The question addressed is which biaxial strain in the (010) plane gives ZrHfCN (Cm) a volume per atom of 12.918 Å³ to within 0.030 Å³. The answer comes from a series of revPBE calculations in SIESTA 5.4.2. Runs are possible only at the following settings: 0, +1, +2 and +3 %.

At +1 %, the starting point, the result is 12.742 Å³.

It is known that stretching a crystal usually gives it more volume. With the value so far too low, the workflow continues on the side this indicates and calculates +2 %, which yields 12.935 Å³.

This meets the target within the allowed tolerance, and the search ends with two runs in total.